Let me now determine at which strain along [001] under uniaxial stress the volume per atom of CsKHCl (P4mm) equals 32.657 Å³ to within 0.050 Å³. I calculate it with PBEsol, running Quantum ESPRESSO 7.5. Runs are possible at -1.2, 0, +1.2 and +2.4 %, and at no other settings.

Starting at 0 %, I find 32.560 Å³.

The value so far is too low. Since stretching a crystal usually gives it more volume, I move to +1.2 %, which gives 32.803 Å³.

The target 32.657 Å³ lies between the results for 0 % and +1.2 %, which are neighbouring settings, but neither is close enough. The nearer of the two is 0 %, with 32.560 Å³. A straight line between them would reach the target at about +0.5 %.